Finding the biaxial strain in the (001) plane at which Ir2RuWO8 (Pmmm) reaches a target density

At which biaxial strain in the (001) plane does the density of Ir2RuWO8 (Pmmm) come to 10.27 g/cm³, within 0.05 g/cm³? This was determined from PBE calculations in VASP. Only the settings -4.5, -3, -1.5 and 0 % are accessible in the present set of runs.

Our initial setting of 0 % gives 9.96 g/cm³. At this stage the result was too low. It is known that stretching a crystal usually lowers its density, so −1.5 % was chosen next, giving 10.18 g/cm³.

Moving further in the same direction, to −3 %, yields 10.41 g/cm³. Between the adjacent settings −3 % and −1.5 % the result passes through the target of 10.27 g/cm³, yet neither falls within the tolerance. −1.5 % gives the nearest value, 10.18 g/cm³. Interpolating linearly, the target would be met at about −2.1 %.